**Finding a crystal with a wanted effective hole mass among crystals that contain zinc**

The question is which of 9 crystals that contain zinc reaches an effective hole mass of 0.318 mₑ, with a tolerance of 0.040 mₑ. LDA calculations in SIESTA 5.4.2 test one candidate at a time. The structures used here had earlier been relaxed with r2SCAN.

Earlier calculations supply the band gap for all candidates, which are listed here.

| candidate | band gap (eV) |
|---|---|
| ZnSn2Pb3S6 (P4mm) | 0.3 |
| Mg2Zn3O5 (Imm2) | 1.6 |
| CaZn2O3 (P3m1) | 1.0 |
| MgZnCd3Te5 (R3m) | 0.8 |
| MgZnCd4Te6 (Cm) | 0.8 |
| Sc4ZnCdO8 (F-43m) | 3.0 |
| Zn2HgS3 (P3m1) | 0.4 |
| ZnCdGe2O6 (R3) | 1.2 |
| Mg6ZnO7 (I4/mmm) | 3.0 |

For crystals that contain zinc, earlier results show that the effective hole mass is mostly larger when the band gap is larger, so the next candidate is chosen with that in mind.

1. Calculated first, Sc4ZnCdO8 gives an effective hole mass of 0.929 mₑ.
2. The result is too high. Next is Mg2Zn3O5, whose band gap is smaller at 1.6 eV, and it gives 1.198 mₑ.
3. The result for Mg2Zn3O5 moved away from the target, against the rule of thumb, so band gap is not all that counts. The search goes on. Since the value is too high, ZnSn2Pb3S6 follows, with its smaller band gap of 0.3 eV. The result is 0.149 mₑ.
4. A linear estimate puts the target near a band gap of 0.5 eV, so Zn2HgS3, the nearest remaining at 0.4 eV, comes next. The result is 0.296 mₑ.

Its result matches the target of 0.318 mₑ within the tolerance, and the search stops after four runs.